Pressure and the change in volume per atom of InCdCuO3 (P3m1)

Calculations with PBEsol in Quantum ESPRESSO 7.5 are used to determine the pressure at which InCdCuO3 (P3m1) has a change in volume per atom of −3.78 %, within 0.40 %. Runs can be carried out at 5, 10, 15 and 20 GPa, and at no other settings.

A first calculation is made at 10 GPa and gives −6.37 %.

With the result below the target and no direction yet known, a second run at 5 GPa is needed. It gives −3.55 %. The result is close enough to the target value of −3.78 %, so the search ends after two runs.